**Finding the isotropic strain at which PbF2 (fluorite) reaches a given shortest interatomic distance**

The task is to determine at which isotropic strain the shortest interatomic distance of PbF2 (fluorite) comes to 2.491 Å within 0.005 Å. Each run is a PBEsol calculation in the unnamed plane-wave code. The setting cannot be varied freely here, because results can be obtained at -3, -2.5, -1.5, -1, -0.5, 0, +0.5, +1, +2, +2.5 and +3 % and at no other values.

The first run, at 0 %, gives 2.554 Å. So far the value is too high. Since stretching the lattice lengthens the bonds, the next setting should lie on the side that corrects this, and we therefore try -0.5 %, which gives 2.542 Å.

A straight line through the last two runs reaches the target at about -2.62 %. The nearest available setting is -2.5 %, and it gives 2.490 Å. This is within the tolerance of the target, so the search ends here.